Finding the volume per atom at which SrO (rock salt) has a desired pressure

Calculations with BLYP+D3(BJ) in the unnamed code were used to locate the volume per atom at which the pressure of SrO (rock salt) came to −1.7 GPa, within 0.2 GPa. Only the settings 16.647, 16.971, 16.986, 17.038 and 17.326 Å³ were available for the calculations.

At 17.038 Å³, the initial run resulted in −0.3 GPa.

The next step followed from the fact that a smaller volume means a higher pressure. Given that the value so far was too high, 17.326 Å³ was evaluated and produced −1.7 GPa. This value fell within the tolerance, so the search was concluded after two runs.